## Searching among zinc-doped crystals for a target substitution energy

Out of 14 zinc-doped crystals, I looked for one with a substitution energy of 4.347 eV, within 0.200 eV. Each candidate was calculated in turn using r2SCAN+rVV10 in the unnamed plane-wave code. For each of the candidates, the distance to the site's neighbours is known from previous calculations. These values are given below.

| candidate | crystal structure | defect | mean distance to neighbours (Å) |
|---|---|---|---|
| SiC | P3m1 | Zn-doped, cell of 40 atoms | 2.040 |
| SrCuAs | P6_3/mmc | Zn-doped, cell of 24 atoms | 2.464 |
| Ga3InP4 | Amm2 | Zn-doped, cell of 32 atoms | 2.330 |
| GeSe | Pnma | Zn-doped, cell of 32 atoms | 2.374 |
| V3Cu2 | I4/mmm | Zn-doped, cell of 25 atoms | 2.710 |
| GaInBiAs | R3m | Zn-doped, cell of 28 atoms | 2.549 |
| AlGa8Ni6 | R-3 | Zn-doped, cell of 30 atoms | 2.428 |
| AlFeCo2 | Heusler | Zn-doped, cell of 32 atoms | 2.454 |
| GaInSb2 | P3m1 | Zn-doped, cell of 36 atoms | 2.609 |
| Al2Ga4PN5 | P3m1 | Zn-doped, cell of 48 atoms | 2.044 |
| BiSb5Te6Se3 | Cm | Zn-doped, cell of 30 atoms | 2.935 |
| Ti2Al2NiCu2Ir | P-4m2 | Zn-doped, cell of 32 atoms | 2.592 |
| GaBO3 | R-3c | Zn-doped, cell of 40 atoms | 1.773 |
| TaAl5Rh4 | P4/mmm | Zn-doped, cell of 40 atoms | 2.580 |

Previous results indicate that, for zinc-doped crystals, those with a larger distance to the site's neighbours tend to have a lower substitution energy. I used this to select the candidates.

I began with Zn-doped Al2Ga4PN5, which gives 2.061 eV.

As this is too low, a crystal with a smaller distance to the site's neighbours was needed, and Zn-doped GaBO3, at 1.773 Å, gives 6.486 eV.

The last two results give a linear estimate of about 1.904 Å for the distance to the site's neighbours. Among those left, Zn-doped SiC comes nearest at 2.040 Å, and its result is 4.423 eV.

Zn-doped SiC comes out at 4.423 eV, which meets the target of 4.347 eV, so three runs were enough.